Which strain along [001] under uniaxial stress gives C (diamond) the volume per atom we want

This search looks for the strain along [001] under uniaxial stress that gives C (diamond) a volume per atom of 5.58 Å³, within 0.01 Å³. All runs use AIREBO in LAMMPS. Only a fixed set of settings is available for runs, namely -3, -2, -1 and 0 %.

The first result, at 0 %, is 5.62 Å³. We know that stretching a crystal usually gives it more volume. With the current value too high, that points toward -2 %, which comes out at 5.54 Å³. Drawing a straight line through the last two results puts the target near -1.0 %. We run the closest setting, -1 %, and get 5.58 Å³. With that, the result is inside the tolerance and no further runs are needed.